The following question is considered: at which biaxial strain in the (0001) plane is a volume per atom of 28.60 Å³ obtained for GaInSbAs (P3m1), within 0.04 Å³? It is answered by calculations with PET-MAD-S 1.6 in UPET. The settings open to calculation are restricted to -1, -0.5, 0, +0.5 and +1 %.

The starting point is 0 %, for which 28.80 Å³ is found. The value obtained so far is too high. Since stretching a crystal usually gives it more volume, the next run is made at -0.5 %, which gives 28.59 Å³. The deviation from the target of 28.60 Å³ is within the tolerance, so the search stops here, after two runs in all.